### Screening crystals that contain aluminium by effective hole mass

Which of 11 crystals that contain aluminium has an effective hole mass of 0.59 mₑ, within 0.06 mₑ? We calculate the effective hole mass for one candidate at a time, with mBJ in VASP. Before these calculations we relax all structures with r2SCAN. For each candidate, earlier calculations provide the band gap. We list these values below.

```
candidate            band gap (eV)
YScAl4N6 (Cm)                3.539
YScAlN3 (P3m1)               1.257
NbAlSn2O6 (Amm2)             1.635
AlIn2Sb3 (Imm2)              0.824
Al2Cu2TeS3 (C2)              1.894
LuAlSi2O7 (C2/c)             6.209
AlGa10InSb8As4 (P1)          0.650
AlIn2P3 (Imm2)               2.199
Y2AlN3 (Immm)                1.549
BeAl2SiAs4 (I-42m)           1.869
Sc3Al2InN6 (Amm2)            2.558
```

Earlier data on crystals that contain aluminium show a trend. Those with a larger band gap mostly also have a larger effective hole mass. We let this trend guide the search.

The first candidate is Al2Cu2TeS3. Its effective hole mass comes out as 0.81 mₑ. Above the target. Next comes Y2AlN3, with a smaller band gap of 1.549 eV. It gives 0.52 mₑ. We draw a straight line through the last two points. It predicts the target near a band gap of 1.632 eV. The closest remaining candidate is NbAlSn2O6 (1.635 eV). Its result is 0.62 mₑ. This crystal meets the target. No further calculation is needed.